This search looks among 8 crystals that contain antimony for a formation energy of −0.3983 eV/atom within 0.0090 eV/atom. Each candidate is calculated in turn with r2SCAN+D4 in VASP.

For all candidates the mean atomic mass is known in advance, as the table shows.

| candidate | structure | mean atomic mass (u) |
|---|---|---|
| GaSb3Te2S4 | Cm | 82 |
| GaBSb2 | P-4m2 | 81 |
| BiSbSe3 | R3m | 114 |
| Al4SbN3 | Cm | 34 |
| AlGa3SbAs3 | Amm2 | 73 |
| BiSb3Te6 | Pm | 134 |
| Al5SbAs5P | Cm | 55 |
| BiSbS3 | R3m | 85 |

Guiding the choice is a rule from earlier results for crystals that contain antimony: a higher mean atomic mass mostly comes with a higher formation energy.

A first calculation on BiSbS3 yields −0.3796 eV/atom. Since the result is too high, GaSb3Te2S4 is chosen next for its lower mean atomic mass of 82 u, and it gives −0.3049 eV/atom. The result for GaSb3Te2S4 moved away from the target, against the rule of thumb, so mean atomic mass is not all that counts. The search goes on. Since the result is above the target, AlGa3SbAs3 is chosen next for its lower mean atomic mass of 73 u. Its result is −0.3942 eV/atom. Here the result is within the tolerance around the target −0.3983 eV/atom, so this is the crystal sought.